Sought: the strain along [001] under uniaxial stress at which MgZn5S6 (Cm) has a minimum direct gap of 3.246 eV, within 0.006 eV. Calculated with HSE06@PBE in GPAW. Geometries come from a prior relaxation with PBE. Runs are possible only at the following settings: 0, +1, +2 and +3 %.

First run at 0 %: 3.325 eV. Because the first run, at the end of the range, already came out too high, the search moves to the remaining side and continues with +1 %: 3.288 eV. Taking the last two runs as a straight line, the target falls at about +2.1 %. The closest setting available, +2 %, yields 3.249 eV. The result is within the tolerance, and the search stops.